### Tuning the band gap of Si3N4 (Fd-3m) by pressure

Using VASP with PBE, I looked for the pressure at which the band gap of Si3N4 (Fd-3m) came to 3.44 eV, allowing a deviation of 0.01 eV. Only the settings 0, 4, 8 and 16 GPa were available for runs, so I could not check anything in between.

The first run, at 0 GPa, gave 3.33 eV. The result from the first run, made at an end setting, was too low. Because no setting existed past that end, the search could only continue in one direction, and 4 GPa gave 3.39 eV.

The last two runs, joined by a straight line, pointed to about 7.3 GPa. The closest setting I could use was 8 GPa, and it gave 3.44 eV. The result was within the tolerance, which ended the search after three runs.